I want to know at which strain along [0001] under uniaxial stress the volume per atom of CaH12Br2O6 (P321) reaches 10.594 Å³, within 0.006 Å³. I answer this with LAK calculations in VASP. The available runs cover -1, -0.5, 0, +0.5 and +1 % and nothing in between.

The run at 0 % comes out at 10.565 Å³. With the value too low, I used what is known from physics: stretching a crystal usually gives it more volume. That pointed me to +0.5 %, and the run gave 10.598 Å³. That is close enough, so no further runs were needed.